**Biaxial strain in the (010) plane as a control on the mean nearest-neighbour distance of NiGe (Pnma)**

We want the mean nearest-neighbour distance of NiGe (Pnma) at 2.3528 Å, within 0.0005 Å. Calculations with MACE-MPA-0 in MACE tell us which biaxial strain in the (010) plane achieves this. Here the calculation accepts only a few settings, namely -0.8, 0, +0.8 and +1.6 %.

At 0 %, our first run yields 2.3548 Å. The value so far is too high. Since stretching a crystal usually moves its atoms apart, we move to -0.8 %, which gives 2.3526 Å. This result meets the target within the tolerance, and the search ends. Exactly 2.3528 Å corresponds, by interpolation between the runs, to about -0.727 %.